Here we search 10 crystals that contain oxygen for a band gap of 4.3 eV, allowing 0.2 eV either way. Every calculation is an r2SCAN+rVV10 run in the unnamed plane-wave code, made for one candidate before moving on. We start from the following table, which gives the known mean atomic mass of each candidate.

```
candidate  structure  mean atomic mass (u)
MgCO3           R-3c                  16.9
CaO        CsCl type                  28.0
SnO           P4/nmm                  67.4
Al2SiO5         Pnnm                  20.3
Ba2HfO4       I4/mmm                  73.9
Li2ZrO3         C2/c                  25.5
HfO2          Pca2_1                  70.2
SiO2          C222_1                  20.0
Cs2O            R-3m                  93.9
MgO             P3m1                  20.2
```

We are guided by earlier results for crystals that contain oxygen: within this group, a higher mean atomic mass mostly goes with a smaller band gap.

1. We begin with MgCO3, and its band gap is found to be 5.8 eV.
2. That is too high, so we turn to a crystal with a higher mean atomic mass: CaO, whose mean atomic mass is 28.0 u. It gives 3.2 eV.
3. A straight line through the last two results puts the target at a mean atomic mass of about 23.3 u. Of the candidates left, Li2ZrO3 (25.5 u) comes nearest, and it gives 4.4 eV.

This is the crystal that meets the target of 4.3 eV, and we stop after three runs.